The task is to find which of 11 crystals of space group P4/mmm has a transverse speed of sound of 2.69 km/s, within 0.07 km/s. The transverse speed of sound is calculated for one candidate at a time, with SevenNet-l3i5 in SevenNet. The mean atomic mass is known for all candidates. The table lists it.

```
candidate   mean atomic mass (u)
Mn2CoPd                       69
CuRu3                         92
Na2TaNbO6                     42
TaNb4Mo5                     103
Ba3HfSn2O9                    65
KLaNb2O6                      46
MnZn2Cu                       62
BaSrZr2O6                     50
Ba2ZrRuO6                     56
Co2NiSn                       74
TaAl2Cu                       75
```

For crystals of space group P4/mmm, earlier results link mean atomic mass and transverse speed of sound. A higher value of one mostly comes with a lower value of the other. The choice of candidates follows this.

The search starts with Ba3HfSn2O9. The result is 3.57 km/s. Too high a value calls for a higher mean atomic mass. The next candidate is TaAl2Cu, at 75 u. The result is 2.45 km/s. A straight line through the last two results puts the target at a mean atomic mass of about 73 u. Among the remaining candidates, Co2NiSn comes nearest, at 74 u. It gives 2.54 km/s. The result is too low. So the search turns to a lower mean atomic mass. The choice is Mn2CoPd, at 69 u. Its result is 2.70 km/s. This is within the tolerance. This crystal is the one sought.